For GaP (wurtzite), the pressure is sought at which its lattice parameter c comes to 6.292 Å, within 0.002 Å, by means of r2SCAN calculations performed with the unnamed plane-wave code. Calculations are available only at 0, 0.5, 1, 1.5 and 2 GPa, so the answer can be given only in terms of these settings.

The first setting tried is 0.5 GPa, which gives 6.326 Å. The present value is too high. Given that pressure usually shortens the lattice parameters, the appropriate step is towards 1 GPa, and the run at that setting returned 6.314 Å. From a straight line through the last two results, the target should be reached at about 1.92 GPa, and the run at the nearest available setting, 2 GPa, yields 6.293 Å. No further calculation is required, as this result already lies within the tolerance.